**Determination of the pressure at which YTaO4 (P-4m2) attains a prescribed volume per atom**

The aim is to identify the pressure for which the volume per atom of YTaO4 (P-4m2) equals 10.976 Å³ to within 0.020 Å³. This is addressed by calculations with VASP at the r2SCAN level. Runs are possible at 0, 2.5, 5, 7.5 and 10 GPa only, and no other settings were considered.

At 0 GPa, a value of 11.428 Å³ is obtained.

Because pressure lowers the volume per atom, and the current value is too high, the search was moved to 5 GPa. There, 11.145 Å³ was obtained.

Assuming a linear dependence between the last two points, the target would be reached at about 8.0 GPa. At 7.5 GPa, the nearest setting available, 11.020 Å³ is obtained.

The target has not yet been reached in the direction taken, and the search is continued at 10 GPa, where 10.901 Å³ is obtained.

The results for 7.5 GPa and 10 GPa, two adjacent settings, lie on either side of 10.976 Å³, and both lie outside the tolerance. 7.5 GPa gives the closest value, 11.020 Å³. A linear estimate between the two results places the target at about 8.4 GPa.